Finding a crystal with a target maximum zone-centre phonon frequency without LO shift among crystals of space group P-3m1

The task is to pick, from 11 crystals of space group P-3m1, a crystal whose maximum zone-centre phonon frequency without LO shift is 119 cm⁻¹, within 20 cm⁻¹. The maximum zone-centre phonon frequency without LO shift is computed with PBEsol in CP2K, one candidate after another. The table below lists the mean atomic mass of each candidate, which is known in advance.

| candidate | mean atomic mass (u) |
|---|---|
| Ag3Bi2 | 148 |
| Bi2SbTe3 | 154 |
| Pb3Bi2 | 208 |
| LiNiSn2 | 76 |
| Pt3Bi2 | 201 |
| Al2GaInSe6 | 71 |
| ScGa2InSe6 | 77 |
| AlAuS2 | 72 |
| CsMo2BiO8 | 55 |
| ScGa2InO6 | 40 |
| Sn3Bi2 | 155 |

For crystals of space group P-3m1, earlier results show that those with a higher mean atomic mass mostly have a lower maximum zone-centre phonon frequency without LO shift. That helps decide which candidate to try next. The first candidate, ScGa2InO6, gives 665 cm⁻¹. This is too high. Going to a higher mean atomic mass leads to Sn3Bi2, at 155 u, which gives 106 cm⁻¹. With this result the crystal counts as a match for 119 cm⁻¹, and no further candidates need to be checked.